Calculations with PBEsol in VASP 6.6.1, made for one candidate at a time, are to find which of 12 crystals that contain cadmium has a formation energy of -2.244 eV/atom, within 0.080 eV/atom.

For each candidate the mean nearest-neighbour distance is already known from earlier work of this kind and appears in the table that follows.

| candidate | mean nearest-neighbour distance (Å) |
|---|---|
| ErYZnCd (F-43m) | 3.13 |
| NaCdHBr2 (Pmmm) | 2.53 |
| Sc2CdSnO6 (P-6m2) | 2.05 |
| Cd3CuSn2O8 (Pm) | 2.10 |
| CdSnBiP (R3m) | 2.61 |
| Hf2Cd3SnO9 (P3m1) | 2.07 |
| Li2CdIr (F-43m) | 2.70 |
| Cd3SeS2 (P31m) | 2.54 |
| Mg2Cd2HgSe4S (Pm) | 2.56 |
| MnCd2 (P4/mmm) | 2.75 |
| Mg2Zn3CdTe6 (P3m1) | 2.68 |
| MgZnCd2Te4 (P3m1) | 2.74 |

Since earlier results for crystals that contain cadmium mostly pair a larger mean nearest-neighbour distance with a higher formation energy, the candidates are chosen accordingly.

The search starts with Cd3SeS2, which gives -0.596 eV/atom.

To bring the value down, a crystal with a smaller mean nearest-neighbour distance is needed. Sc2CdSnO6, with 2.05 Å, gives -2.290 eV/atom.

It is thus the crystal that was looked for.